Task: among 13 crystals of space group Cmmm, find one with a transverse speed of sound of 2.542 km/s, within 0.100 km/s. Method: PBEsol. Program: VASP. One candidate per run.

The candidates and their mean nearest-neighbour distance, as known from earlier calculations, are as follows.

```
candidate   mean nearest-neighbour distance (Å)
Sc3InN4                                    2.23
TaW                                        2.76
Y4TeSeO4                                   2.44
VWSi4                                      2.57
ScAlGa2N4                                  2.08
Al3Pt5                                     2.60
HfGeO4                                     1.94
SiGeO4                                     1.81
Sc3AlN4                                    2.17
ScZrCo4Si4                                 2.35
Sc3GaN4                                    2.18
SiGeSn2O8                                  1.86
AuSn                                       2.99
```

For crystals of space group Cmmm, earlier results link mean nearest-neighbour distance and transverse speed of sound. A larger mean nearest-neighbour distance mostly comes with a lower transverse speed of sound. The choice below follows this. The first candidate, Sc3InN4, gives 4.986 km/s. This is too high. The next choice is TaW, whose mean nearest-neighbour distance is larger, at 2.76 Å. It gives 2.110 km/s. A straight line through the last two results puts the target at a mean nearest-neighbour distance of about 2.68 Å. Closest among those left is Al3Pt5 (2.60 Å), which gives 2.334 km/s. A linear estimate places the target near a mean nearest-neighbour distance of 2.45 Å. The next candidate is Y4TeSeO4 (2.44 Å), the closest of those remaining, with a result of 2.609 km/s. This crystal is the one sought. The search ends.